Screening crystals that contain niobium by elastic constant C11

Question: which of these 9 crystals that contain niobium reaches an elastic constant C11 of 300 GPa, within 20 GPa? We answer it with r2SCAN in the unnamed code, one candidate per run.

The table below shows the volume per atom for each candidate. These values come from earlier calculations.

| candidate | structure | volume per atom (Å³) |
|---|---|---|
| Rb2KNb3O9 | P3m1 | 13.5 |
| TaNbP2 | P-6m2 | 15.9 |
| NbMo3 | P4/mmm | 16.1 |
| TaNb2N3 | R32 | 10.8 |
| HfNb2VN4 | P-6m2 | 10.4 |
| Cs2TaNbO6 | P4/mmm | 13.9 |
| Li3NbS4 | P-43m | 27.9 |
| Nb2Si | CdI2 type | 17.7 |
| TaNb2C3 | P-3m1 | 11.2 |

This rule holds for crystals that contain niobium in earlier results: if the volume per atom is larger, the elastic constant C11 is mostly lower. It guides the search.

For Nb2Si, the first candidate, the elastic constant C11 is 213 GPa. This is too low. So we pick a crystal with a smaller volume per atom: TaNbP2, with 15.9 Å³. It gives 291 GPa. For TaNbP2 we get 291 GPa. This is close enough to 300 GPa, so we stop here.